### Strain along [0001] under uniaxial stress required for a target density in InAlSb2 (R3m)

At which strain along [0001] under uniaxial stress does the density of InAlSb2 (R3m) come to 4.87 g/cm³, within 0.01 g/cm³? Calculations with PBE in VASP answer this. Calculations can be run only at the following settings: -3, -2, -1 and 0 %.

A first run at -1 % gives 4.84 g/cm³. The value so far is too low. Since stretching a crystal usually lowers its density, the next run moves to -2 %, which gives 4.87 g/cm³. The value falls within the tolerance of the target, which completes the search in two runs.